Target surface energy among films that contain magnesium

I look among 15 films that contain magnesium for one with a surface energy of 0.687 J/m² within 0.070 J/m², calculating each candidate in turn with SevenNet-l3i5 in SevenNet 0.13.0.

Earlier calculations provide the mean nearest-neighbour distance for each candidate, as follows.

| candidate | crystal structure | film | mean nearest-neighbour distance (Å) |
|---|---|---|---|
| Mg3Zn2O5(100) | C2/m | 4.3 Å | 1.908 |
| Mg2SeS(110) | P4/mmm | 8.0 Å | 2.610 |
| MgRuN2(11-20) | R3m | 4.9 Å | 1.878 |
| MgTa2O6(001) | P4_2/mnm | 13.8 Å | 1.939 |
| Mg2Pt3O8(0001) | R-3m | 14.5 Å | 2.041 |
| Mg2SnS3(010) | Immm | 8.2 Å | 2.630 |
| Mg3Ag(0001) | P6_3/mmc | 12.2 Å | 2.979 |
| La2MgHfO6(11-20) | R-3 | 5.7 Å | 2.077 |
| Mg5Te2S3(100) | I-4m2 | 4.3 Å | 2.497 |
| MgF2(110) | rutile | 9.8 Å | 1.973 |
| LiMg2Ag(110) | Heusler | 11.8 Å | 2.854 |
| Li4Mg2GaAu(11-20) | R3m | 9.2 Å | 2.721 |
| MgTi2O5(001) | Cmcm | 15.2 Å | 1.871 |
| MgZnO2(001) | I4_1/amd | 8.5 Å | 2.119 |
| MgZn2CdTe4(010) | Cm | 4.5 Å | 2.648 |

Earlier results for films that contain magnesium show that those with a larger mean nearest-neighbour distance mostly have a lower surface energy. I used this to choose among the candidates.

The first candidate is LiMg2Ag(110), with a surface energy of 0.534 J/m². That is too low, so I take a crystal with a smaller mean nearest-neighbour distance next: Li4Mg2GaAu(11-20), with 2.721 Å. It gives 0.490 J/m². Contrary to the rule of thumb, Li4Mg2GaAu(11-20) took the value further from the target. The mean nearest-neighbour distance clearly does not decide everything, and I go on. To bring the value up, I pick Mg2SeS(110), with a smaller mean nearest-neighbour distance (2.610 Å), and get 0.311 J/m². The result for Mg2SeS(110) moved away from the target, against the rule of thumb, so the mean nearest-neighbour distance is not all that counts. I continue the search. To bring the value up, I pick Mg5Te2S3(100), with a smaller mean nearest-neighbour distance (2.497 Å), and get 0.319 J/m². Too low, so next comes MgZnO2(001) with a smaller mean nearest-neighbour distance of 2.119 Å, giving 0.678 J/m². This crystal meets the target of 0.687 J/m², which ends the search.